Biaxial strain in the (001) plane required for a target in-plane stress in SiPb2Se4 (P2_1/c)

This search looks for the biaxial strain in the (001) plane that gives SiPb2Se4 (P2_1/c) an in-plane stress of 0.172 GPa, with a tolerance of 0.040 GPa. All runs use PBEsol in VASP 6.6.1. Runs are available only at -1.5, -0.75, +0.75 and +1.5 %.

The search starts at −0.75 %, which gives −0.188 GPa. It is known that more stretching needs more tensile stress. The value so far being too low, +0.75 % was chosen next and gave 0.164 GPa. This is within the tolerance. The search ends after two runs.